For GaBP2 (R3m), what biaxial strain in the (0001) plane gives a density of 3.764 g/cm³ within 0.010 g/cm³? Calculations with PBE+D3(BJ), done in VASP, will tell us. Keep in mind that the search is limited to the settings 0, +1, +2 and +3 %, because runs can only be carried out at these.

We begin at 0 % and obtain 3.792 g/cm³. The result so far is too high. Since stretching a crystal usually lowers its density, the next setting should lie on the side that corrects this, so we ran +1 %, which gave 3.730 g/cm³. Here the search stops without success. Settings 0 % and +1 % sit next to each other, and their results fall on either side of 3.764 g/cm³, but neither is close enough. The nearer one is 0 %, which gave 3.792 g/cm³. Drawing a straight line between the two results puts the target at roughly +0.5 %.